Problem: find a crystal among 11 crystals that contain manganese with a minimum direct gap of 3.0 eV, within 0.1 eV. Method: calculate the minimum direct gap with r2SCAN in GPAW, candidate by candidate. The mean nearest-neighbour distance of the candidates, from earlier calculations, is as follows.

| candidate | structure | mean nearest-neighbour distance (Å) |
|---|---|---|
| MnAl2O4 | spinel | 1.942 |
| MnCO3 | R-3c | 1.470 |
| KMnAs | P4/nmm | 2.853 |
| KMnBi | P4/nmm | 3.114 |
| NaMnBi | P4/nmm | 3.000 |
| MnHO2 | P2_1/c | 1.377 |
| CsMnBi | P4/nmm | 3.210 |
| MnSnO3 | R-3 | 2.056 |
| RbMnBi | P4/nmm | 3.163 |
| TiMnAlPt | F-43m | 2.611 |
| CsMnI3 | P6_3/mmc | 3.160 |

Among crystals that contain manganese, a larger mean nearest-neighbour distance mostly goes with a smaller minimum direct gap, according to earlier results. We use this to choose the next candidate.

1. For the first candidate, NaMnBi, the calculation gives 0.9 eV.
2. The value falls short of the target, which points to a crystal with a smaller mean nearest-neighbour distance. MnCO3 has 1.470 Å, and its calculation gives 3.3 eV.
3. To bring the value down, we pick a crystal whose mean nearest-neighbour distance is larger: MnAl2O4, at 1.942 Å. The result is 3.1 eV.

Since this result lies within the tolerance, this crystal is the one sought.